The aim is the biaxial strain in the (001) plane at which SiO2 (C2) has a minimum direct gap of 6.512 eV, within 0.008 eV. Runs with revPBE in GPAW 26.7.0 are used to find it. Before these calculations, all structures had been relaxed with PBEsol. The available settings are limited to -2, -1, 0, +1 and +2 %.

The first run, at +2 %, gives 6.439 eV.

With the extreme setting, the first result was too low. The search therefore continued on the one remaining side with +1 %, which gave 6.517 eV. The value is close enough to the target, so no further run is needed. The search took two runs.